The aim is to find which of 12 crystals that contain silicon has a minimum direct gap of 5.8 eV, within 0.2 eV. The minimum direct gap is calculated for one candidate at a time, with RPBE in ABINIT 10.8.3. Each crystal structure had first been relaxed using PBE. The table below gives the known mean atomic mass for every candidate.

```
candidate        mean atomic mass (u)
SiO2 (P4_12_12)                 20.03
Si2GeO6 (C2)                    24.98
Ti3Si3N8 (P-6)                  24.28
Si7GeC8 (P3m1)                  22.83
SiC (Imm2)                      20.05
SiGe3 (P-4m2)                   61.49
MgSiP2 (I-42d)                  28.58
SiSn3O8 (Cmmm)                  42.68
ZrSiO4 (P2_1)                   30.55
SiC (P3m1)                      20.05
Zr3Si5C8 (P3m1)                 31.89
SiO2 (C222_1)                   20.03
```

The choice of candidates rests on earlier results for crystals that contain silicon. In these, the minimum direct gap is mostly smaller where the mean atomic mass is higher.

Zr3Si5C8 is calculated first. The result is 0.9 eV. A result that is too low calls for a lower mean atomic mass. The candidate SiO2 (P4_12_12) has 20.03 u. It yields 5.7 eV. This value is within the tolerance. The search thus ends after two runs with this crystal.